## Finding the strain along [001] under uniaxial stress that gives MnFeCo2Ni4 (Pmm2) the wanted mean nearest-neighbour distance

The goal is a mean nearest-neighbour distance of 2.5064 Å for MnFeCo2Ni4 (Pmm2), within 0.0001 Å. We change the strain along [001] under uniaxial stress and calculate the mean nearest-neighbour distance with MEAM, using LAMMPS 22 Jul 2025. Only the settings 0, +1.2, +2.4 and +3.6 % can be used for the runs.

We start at 0 %. The result is 2.5067 Å. The first setting was at the edge of the range. Its result is too high. The remaining settings all lie on one side of it. Next comes +2.4 %, which gives 2.4974 Å. The results at 0 % and +2.4 % bracket the target. Next we run at +1.2 %, between the two. It gives 2.5064 Å. This lies within the tolerance. The search took three runs.